Using PET-OMAD-S in UPET, we calculate the volume per atom of 10 crystals that contain titanium one at a time until one comes to 15.81 Å³, within 0.20 Å³. We already have the mean atomic mass for all candidates. These values are listed here.

| candidate | structure | mean atomic mass (u) |
|---|---|---|
| TiSi | rock salt | 37.98 |
| Ti4SiC | Imma | 38.59 |
| Ti2NbN3 | I4/mmm | 38.44 |
| Ti2SiC | Imm2 | 33.96 |
| Hf3Ti2SiC6 | P31m | 60.95 |
| TiWO4 | Pnc2 | 49.28 |
| Cs2TiBr3Cl3 | R3m | 73.31 |
| YTi3N4 | Pm-3m | 36.07 |
| TiCu | P3m1 | 55.71 |
| HfTiSi2 | Cmmm | 70.63 |

We choose with a rule drawn from earlier results for crystals that contain titanium: a higher mean atomic mass mostly means a larger volume per atom.

Our first choice is Ti2SiC. Its volume per atom is 12.00 Å³. Too low. The next candidate, Ti4SiC, has a higher mean atomic mass (38.59 u) and gives 15.13 Å³. The value is below the target, so we turn to a crystal with a higher mean atomic mass. For TiWO4, at 49.28 u, the result is 10.72 Å³. Here the rule of thumb fails, since TiWO4 moves the result away from the target. We bear in mind that the mean atomic mass is not all that counts and continue. To bring the value up, we pick Hf3Ti2SiC6, whose mean atomic mass of 60.95 u is higher. This yields 13.09 Å³. To bring the value up, we pick HfTiSi2, whose mean atomic mass of 70.63 u is higher. This yields 15.75 Å³. So this crystal is the answer, matching 15.81 Å³ closely enough.